The mean nearest-neighbour distance of Al2O3 (R-3c) depends on the biaxial strain in the (0001) plane, and PBE runs in VASP are used to find where it reaches 1.8563 Å, within 0.0020 Å. The set of permitted settings is limited to -1.6, -0.8, 0, +0.8 and +1.6 %.

A first calculation at +0.8 % gives 1.8830 Å.
0 % is chosen next because the value is too high and stretching a crystal usually moves its atoms apart. The calculation returns 1.8737 Å.
A straight line through the last two runs reaches the target at about -1.50 %. The nearest available setting is -1.6 %, which gives 1.8560 Å.
This value is close enough to the target, and the search stops here.